Which of these 11 films that contain tantalum reaches a density of states near the Fermi level of 1.010 states/eV per atom within 0.020 states/eV per atom? Running them in turn with r2SCAN in VASP. The table lists the mean nearest-neighbour distance for each candidate. These values come from earlier calculations.

| candidate | crystal structure | film | mean nearest-neighbour distance (Å) |
|---|---|---|---|
| Ta2MoCN2(010) | Amm2 | 13.6 Å | 2.04 |
| TaNbRu2(110) | P4/mmm | 4.3 Å | 2.62 |
| TaWSi(010) | Ima2 | 9.0 Å | 2.54 |
| Ta2WMo2(010) | Fmmm | 9.1 Å | 2.72 |
| Ta2NbCN2(010) | Amm2 | 18.3 Å | 2.07 |
| TiTaAl2C4(010) | C2/m | 7.7 Å | 2.09 |
| TiTaAl3Co(010) | Amm2 | 5.5 Å | 2.60 |
| TiTaSi4(110) | F222 | 8.3 Å | 2.51 |
| Ta3Ru(110) | P4/mmm | 6.8 Å | 2.71 |
| Ta2W2Mo3(110) | C2/m | 4.4 Å | 2.52 |
| HfTaNbC3(010) | Imm2 | 4.5 Å | 2.17 |

For films that contain tantalum, a larger mean nearest-neighbour distance mostly goes with a higher density of states near the Fermi level. That is from earlier results. We use it to pick the next candidate.

Started with TiTaAl2C4(010). Got 0.259 states/eV per atom. Under target, so larger mean nearest-neighbour distance next. Candidate Ta3Ru(110), mean nearest-neighbour distance 2.71 Å. Result: 1.013 states/eV per atom. This is the one. We stop here.